## Biaxial strain in the (001) plane as a control on the density of Co3Ir (Cmc2_1)

Using PBE in VASP, the biaxial strain in the (001) plane is varied until the density of Co3Ir (Cmc2_1) lies within 0.020 g/cm³ of 12.948 g/cm³. The available settings were limited to -0.8, 0, +0.8 and +1.6 %.

With the setting at +1.6 %, the first result is 12.547 g/cm³. The value so far is too low. Since stretching a crystal usually lowers its density, the next setting is +0.8 %, which gives 12.678 g/cm³. From a linear estimate through the last two runs, the target lies near -0.85 %, so the next run is at -0.8 %, the closest setting available. It gives 12.948 g/cm³. That result lies close enough to 12.948 g/cm³, so no further run is needed.